# Which pressure brings CdSnO2 (P4mm) to the wanted band gap?

We calculate the band gap of CdSnO2 (P4mm) with rev-vdW-DF2 in VASP 6.6.1 at several values of the pressure, and stop when it reaches 0.469 eV within 0.010 eV. At present the workflow accepts just the settings 0, 0.5, 1 and 2 GPa.

The first result is 0.598 eV, at 0 GPa.

At the outermost setting the first run gives a value that is too high. The remaining candidates all lie on one side, and the next run, with 1 GPa, gives 0.474 eV. That meets the tolerance, and the search for 0.469 eV ends here.